Which of these 14 crystals that contain calcium has a minimum direct gap of 7.409 eV? We accept anything within 0.300 eV and check candidates one by one with vdW-DF-cx calculations in SIESTA 5.4.2. Earlier calculations give us the formation energy of every candidate, as listed here:

```
candidate,formation energy (eV/atom)
Ca3SbAs (Pmm2),-0.9571
BaCaHf2O6 (Amm2),-3.6783
Ca3ZnO4 (Pmm2),-2.7015
CaSnF6 (Fm-3m),-3.0459
Ca2GaCuTe4 (I-42m),-0.6732
CaAl2S4 (spinel),-1.5571
Ca3SeO2 (I4/mmm),-2.6117
CaHfF6 (Fm-3m),-3.9717
CaH2O2 (P-3m1),-2.0216
Ca4Bi2O (I4/mmm),-1.7066
Ca2Zn5O7 (R3m),-2.0317
Ca2MgTe3 (Cc),-1.2238
CaSiF6 (Fm-3m),-3.4769
CaZnTe2 (R-3m),-0.8882
```

For crystals that contain calcium, earlier results suggest that a higher formation energy mostly goes with a smaller minimum direct gap. That tells us which candidate to try.

We begin with CaAl2S4. The calculation gives 2.624 eV. With the value below the target, CaHfF6 is tried next for its lower formation energy of −3.9717 eV/atom. The result is 7.499 eV. This is the one, so we stop the search here.